**Among crystals of four elements, one crystal with the wanted volume per atom**

The aim is to find, among 12 crystals of four elements, one with a volume per atom of 14.38 Å³ within 0.60 Å³. Candidates are calculated one at a time with SCAN in VASP 6.6.1.

The table below gives the known mean atomic mass of every candidate.

\begin{tabular}{lrr}
\hline
candidate & structure & mean atomic mass (u) \\
\hline
InAgPCl & P-6m2 & 72.3 \\
Ba2NbBiO6 & P4/mmm & 67.3 \\
In6As3P2N & P3m1 & 82.5 \\
SrCaSn2O6 & P4/mmm & 46.1 \\
Sc4Au4Ge3Sn & P-43m & 108.7 \\
TaVCr3N5 & Cm & 45.8 \\
Ti2PtIrSi4 & Pm & 74.4 \\
La2YTaO7 & Cmmm & 60.0 \\
BaPd2GeP & P4mm & 90.8 \\
GaInHgTe4 & I-4 & 127.9 \\
AlGaAsN & P3m1 & 46.4 \\
TaVWC2 & R3m & 88.0 \\
\hline
\end{tabular}

The choice is guided by earlier results for crystals of four elements: in these, a higher mean atomic mass mostly accompanies a larger volume per atom. The calculation for Ba2NbBiO6, the first candidate, gives a volume per atom of 15.91 Å³. The value lies above the target. The next candidate has a lower mean atomic mass: La2YTaO7, at 60.0 u, which gives 14.59 Å³. With the target at 14.38 Å³, this result is close enough, and the search concludes with this crystal.